Finding a target product of resistivity and mean free path among crystals with the antifluorite structure

We look among 11 crystals with the antifluorite structure for one with a product of resistivity and mean free path of 5.692 ×10⁻¹⁶ Ω m², within 0.200 ×10⁻¹⁶ Ω m². The product of resistivity and mean free path is calculated with PBEsol in VASP 6.6.1, one candidate after another.

We begin from the Fermi velocity of the candidates, taken from earlier calculations and given in the table that follows.

| candidate | mean Fermi velocity (×10⁵ m/s) |
|---|---|
| Ir2P | 9.795 |
| Ir2Sb | 9.901 |
| Ni2P | 4.648 |
| Co2P | 4.972 |
| Rh2P | 8.845 |
| Li2Sn | 6.582 |
| Ga2Au | 11.291 |
| Li2Pb | 6.657 |
| Mg2Cd | 9.442 |
| Ag2Pb | 10.449 |
| Fe2P | 3.400 |

Among crystals with the antifluorite structure, a higher Fermi velocity mostly goes with a larger product of resistivity and mean free path, as earlier results show. This tells us which candidates to try first. Our first calculation is for Ir2P, and the result is 9.168 ×10⁻¹⁶ Ω m². Since the value is too high, we choose Ni2P, which has a lower Fermi velocity of 4.648 ×10⁵ m/s. The calculation yields 5.745 ×10⁻¹⁶ Ω m². Since the result falls within the tolerance, the search ends with this crystal.